**Searching among crystals that contain silicon for a prescribed minimum optical phonon frequency**

The minimum optical phonon frequency is to be calculated, candidate by candidate, for 10 crystals that contain silicon until one matches 148.9 cm⁻¹ within 5.0 cm⁻¹. All runs use PET-OMAD-S in UPET 0.3.1. Previous calculations provide the following values of volume per atom for the candidates:

| candidate | structure | volume per atom (Å³) |
|---|---|---|
| Si3Ge | P-6m2 | 20.6 |
| GaCu6Si | Pmm2 | 11.8 |
| GaAuSiSe4 | I-4 | 24.2 |
| Si5Ge3C2 | I-4m2 | 16.1 |
| Pt2SiGe | P2_1/c | 15.5 |
| Ca2SiSnP4 | I-4 | 23.3 |
| SrCu2Si2 | I4/mmm | 16.8 |
| ZrSiO | P4/nmm | 13.0 |
| Si3Ge3N8 | R-3m | 9.1 |
| Ta3Si2Ge4 | C222 | 15.3 |

Among crystals that contain silicon, previous calculations indicate that those with a larger volume per atom tend to have a lower minimum optical phonon frequency. The search uses this trend.

For Si3Ge3N8, the first candidate, the minimum optical phonon frequency comes out as 220.7 cm⁻¹.

To lower the result, the search moves to a larger volume per atom with Ta3Si2Ge4 (15.3 Å³), which gives 102.2 cm⁻¹.

A linear estimate from the last two results places the target near a volume per atom of 12.9 Å³. The closest remaining candidate, ZrSiO at 13.0 Å³, yields 148.4 cm⁻¹.

The search ends with ZrSiO, whose result of 148.4 cm⁻¹ matches 148.9 cm⁻¹ after three runs.